We looked among 10 crystals with the wurtzite structure for one whose band gap came to 0.943 eV, within 0.080 eV, calculating one candidate after another with rSCAN in GPAW 26.7.0. All crystal structures had been relaxed beforehand using PBEsol.

For each candidate, the mean atomic mass was known beforehand:

```
candidate	mean atomic mass (u)
ZnO	41
GaAs	72
PtSi	112
GaP	50
BAs	43
BP	21
HgSe	140
AlP	29
ZnTe	96
CuCl	49
```

Previous calculations on crystals with the wurtzite structure had shown a tendency for the band gap to be smaller when the mean atomic mass was higher. That tendency guided which candidate came next.

PtSi was calculated first. Its band gap came to 0.000 eV. That was too low, so the next candidate had a lower mean atomic mass: GaAs, with 72 u. It gave 0.887 eV. With that result, the search had found its crystal after two runs.